Task: search 14 crystals that contain lanthanum for a density of states near the Fermi level of 1.19 states/eV per atom within 0.04 states/eV per atom, running PBE in SIESTA for one candidate at a time. Structures: relaxed with PBEsol before the calculations reported here. The table below lists the mean atomic mass of each candidate, known in advance.

| candidate | structure | mean atomic mass (u) |
|---|---|---|
| La3Au | P6_3/mmc | 153 |
| La2CdMoO6 | R-3 | 58 |
| La3Ag | P6_3/mmc | 131 |
| BaLaCd4 | F-43m | 121 |
| La2VZnO6 | P4/mmm | 49 |
| La2ScTiO6 | P4/mmm | 47 |
| LaNi2Si2 | I4/mmm | 62 |
| LaFe2BiO6 | R32 | 56 |
| LaFeGe | P-62m | 89 |
| LaMnAl2 | P4/mmm | 62 |
| LaScTi2O6 | Cm | 38 |
| SrLaFe2O6 | R32 | 43 |
| La6MgSi | P4/mmm | 111 |
| La2TiMnO6 | Fm-3m | 48 |

For crystals that contain lanthanum, earlier results show that those with a higher mean atomic mass mostly have a higher density of states near the Fermi level, so the choice follows mean atomic mass.

The first candidate is LaScTi2O6, with a density of states near the Fermi level of 0.37 states/eV per atom. The result is below the target, so we move to a higher mean atomic mass and take BaLaCd4, at 121 u. Result: 0.68 states/eV per atom. Too low, so the next pick has a higher mean atomic mass: La3Au, 153 u, giving 1.22 states/eV per atom. This is the one looked for. It agrees with 1.19 states/eV per atom within the tolerance.